Among 14 crystals that contain indium, a crystal with a maximum zone-centre phonon frequency without LO shift of 713.9 cm⁻¹, within 20.0 cm⁻¹, is sought. Candidates are calculated one after the other with PBEsol in the unnamed plane-wave code. The following table gives the mean atomic mass, already known, for each candidate.

```
candidate	structure	mean atomic mass (u)
MgAlInO4	R3m	32.9
Al2In4AsP5	Pmm2	61.9
LiIn2AgS4	I-4	59.1
InCu4Sn	F-43m	81.3
Y2InN3	P-3m1	55.8
InAuPdGe	P3m1	122.7
ZrInAgTe3	P2_1/m	116.1
InOF	Fddd	49.9
Zr3In	I4/mmm	97.1
In2BSb3	P-3m1	101.0
CaIn2O4	spinel	47.7
Sc3Al2InN6	Cm	32.3
Ga3In2P5	I-4m2	59.4
InNi2Ag	F-43m	85.0
```

In choosing candidates, use is made of earlier results for crystals that contain indium, in which a lower maximum zone-centre phonon frequency without LO shift was mostly found where the mean atomic mass was higher.

A first calculation was made for LiIn2AgS4, giving 361.2 cm⁻¹. Since the result was too low, Sc3Al2InN6 was chosen next for its lower mean atomic mass of 32.3 u. A value of 701.3 cm⁻¹ was obtained. The target of 713.9 cm⁻¹ is met by this crystal, so the search is ended here.